## Search of crystals of space group P-1 that contain fluorine for a wanted density

It was to be found which of 10 crystals of space group P-1 that contain fluorine reaches a density of 3.155 g/cm³, within 0.100 g/cm³. For this, the candidates were calculated one at a time with PBE, using VASP.

Below, each candidate is given with its mean atomic mass, which was known in advance.

```
candidate  mean atomic mass (u)
KZnF3                     32.29
KF                        29.05
LiF                       12.97
SrCaF4                    33.95
HoAuF4                    72.98
TiSeF2                    41.21
Tm2GeF2                   89.70
WCl2F4                    47.25
WCl4F2                    51.95
CdF2                      50.14
```

The candidates were chosen with the help of earlier results for crystals of space group P-1 that contain fluorine, in which a higher mean atomic mass mostly goes together with a higher density. The search was started with TiSeF2, which gave 3.808 g/cm³. The result exceeded the target, and KZnF3, whose mean atomic mass was 32.29 u, was chosen for its lower mean atomic mass. It gave 3.151 g/cm³. This lies within the tolerance, and the search was stopped after two runs, with this crystal as the result.